This search examines 10 crystals of space group P4/mmm for a density of 2.8 g/cm³, with a tolerance of 0.4 g/cm³. Each candidate is calculated individually with PBE, using VASP 6.6.1.

As a basis for the selection, the table lists the previously known mean atomic mass of each candidate.

| candidate | mean atomic mass (u) |
|---|---|
| HfO2 | 70.16 |
| Ta3Br | 155.69 |
| LiS4 | 27.04 |
| ErCl | 101.35 |
| BaS4 | 53.11 |
| ScSi2 | 33.71 |
| Na3GeBH2 | 22.06 |
| LiReH6 | 24.90 |
| Li4CF | 9.79 |
| HfN | 96.25 |

For crystals of space group P4/mmm, earlier results indicate that the density is mostly higher where the mean atomic mass is higher. This trend is used to choose the next candidate.

Starting with HfO2, one obtains a density of 10.7 g/cm³.

This is too high, so a crystal with a lower mean atomic mass is taken next. The choice is Li4CF, with a mean atomic mass of 9.79 u, and it gives 1.5 g/cm³.

The last two results, joined by a straight line, point to a mean atomic mass of about 18.32 u. Calculation for the nearest remaining candidate, Na3GeBH2 with 22.06 u, returns 1.9 g/cm³.

A linear estimate from the last two results places the target near a mean atomic mass of 49.67 u. The nearest remaining candidate is BaS4, with 53.11 u, which yields 2.7 g/cm³.

This crystal therefore meets the target of 2.8 g/cm³, and the search concludes after four runs.